**The minimum direct gap of Ca2HN (P-3m1) as a function of thickness of a film with (10-10) faces, and where it hits the target**

We look for the thickness of a film with (10-10) faces that brings the minimum direct gap of Ca2HN (P-3m1) to 1.96 eV, within 0.06 eV, calculating each setting with PBEsol in Quantum ESPRESSO. The settings available for the runs are 6, 9, 12 and 15 Å, and no others.

The search opens with a run at 9 Å, which gives 1.31 eV.

This falls short of the target. A second run at 15 Å shows how the value responds, giving 0.72 eV.

Since the step went the wrong way, we run at 6 Å on the opposite side and get 2.00 eV.

This meets the target of 1.96 eV within the tolerance. The search is complete.